# Crystals that contain copper screened by formation energy

The question was which of 10 crystals that contain copper had a formation energy of -1.2576 eV/atom, within 0.0700 eV/atom. It was answered by PBEsol calculations in VASP, one candidate after another. Known values of mean atomic mass for the candidates are listed below.

<table>
<tr><th>candidate</th><th>mean atomic mass (u)</th></tr>
<tr><td>Cu3Ag (Pmmn)</td><td>75</td></tr>
<tr><td>MgZnCu6 (P4/mmm)</td><td>59</td></tr>
<tr><td>CoCu5 (R-3m)</td><td>63</td></tr>
<tr><td>Cu2PdSn (P-6m2)</td><td>88</td></tr>
<tr><td>KCuH2O2 (C2)</td><td>23</td></tr>
<tr><td>Li3Cu2Cl5 (C2/m)</td><td>33</td></tr>
<tr><td>NiCuPt (half-Heusler)</td><td>106</td></tr>
<tr><td>HfZnCu2S4 (I-4)</td><td>62</td></tr>
<tr><td>NbCu3SeS3 (R3m)</td><td>57</td></tr>
<tr><td>Rb2CuBr2Cl2 (Cmce)</td><td>66</td></tr>
</table>

Among crystals that contain copper, a higher mean atomic mass mostly went with a higher formation energy in earlier results, and the search made use of this. The first candidate was Cu2PdSn, with a formation energy of 0.0816 eV/atom. To bring the value down, a lower mean atomic mass was needed. Li3Cu2Cl5, with a mean atomic mass of 33 u, came next and gave -1.2396 eV/atom. This was the crystal that had been looked for, and the search ended after two runs.